### Pressure as a handle on the lattice parameter b of GaIn2BN4 (Cm)

For GaIn2BN4 (Cm), the task is to tune the pressure until the lattice parameter b is 3.314 Å to within 0.004 Å. The calculations were done with PBE in SIESTA 5.4.2. Runs are limited to 0, 2, 4 and 6 GPa, and no other settings are available.

At 2 GPa, the first calculation comes out at 3.288 Å.
The current value is too low, and pressure usually shortens the lattice parameters. That makes 0 GPa the sensible next step. It gave 3.314 Å.
This one is inside the tolerance, which ends the search.